Calculations with PBEsol in Quantum ESPRESSO were used to determine the biaxial strain in the (0001) plane at which HfMoN2 (P-6m2) attains a Fermi velocity of 4.874 ×10⁵ m/s, within 0.020 ×10⁵ m/s. Only the settings -4.5, -3, -1.5 and 0 % are accessible in the present set of runs.

Our initial setting of 0 % gives 4.731 ×10⁵ m/s.

-3 % was tried next, because the first run, made at the end of the range of settings, gave a value that was too low and left candidates on one side only. It gave 4.864 ×10⁵ m/s.

The result agrees with the target of 4.874 ×10⁵ m/s within the tolerance, so the search stopped here.